A numerical search through crystals of four elements for a wanted band gap

Using VASP 6.6.1 with r2SCAN0, I determine which of 17 crystals of four elements has a band gap of 1.61 eV, to within 0.20 eV, by calculating one candidate after another. All structures used here had first been relaxed with r2SCAN. For every candidate I already have the mean atomic mass:

```
candidate   structure  mean atomic mass (u)
Na3AgGe2S6         P1                 42.87
Cd2SiSnAs4        I-4                 83.91
V2GaInO8           P2                 34.53
Al4SbAs2P       P-42m                 51.31
Ga2InAsP2          Cc                 65.19
Cd4TeSeS2        Amm2                 90.04
K2MgNiF6       P4/mmm                 27.52
KAs4BrO6       P6/mmm                 42.89
MgHgGe2As4        I-4                 83.73
CsLiNb2O6      P4/mmm                 42.17
BaZr2PbO6        P4mm                 62.30
Ga5Sb2As2P        R3m                 77.30
BaSrZr2O6      P4/mmm                 50.34
KScZr2O6         Amm2                 36.25
MgZnSn2As4        I-4                 78.35
CsRbGa2S4          C2                 60.76
Sr2HfTiO6        Amm2                 49.76
```

I guide the choice by a trend seen in earlier results for crystals of four elements: those with a higher mean atomic mass mostly have a smaller band gap.

Run 1: KScZr2O6, with a band gap of 6.18 eV. With the result above the target, I go to a higher mean atomic mass and calculate MgZnSn2As4 (78.35 u). It gives 1.82 eV. The value is above the target. I move to MgHgGe2As4, whose mean atomic mass is higher (83.73 u), and obtain 1.51 eV. The result is close enough to 1.61 eV, so this crystal is my answer.